The question here is which thickness of a film with (0001) faces gives Ti (hcp) a surface energy of 1.977 J/m², to within 0.001 J/m². Calculations with PBE, run in GPAW, are used to answer it. Calculations are available only at the following settings: 4.6, 9.3, 13.9 and 18.6 Å.

We begin at 9.3 Å, which yields 1.966 J/m². A second run at 13.9 Å is needed, as the value is too low and one point alone cannot show which way to go. It yields 1.974 J/m². The last step went the right way but not far enough, so the next run is at 18.6 Å, further on. It gives 1.977 J/m². That is within the tolerance, and no further run is needed.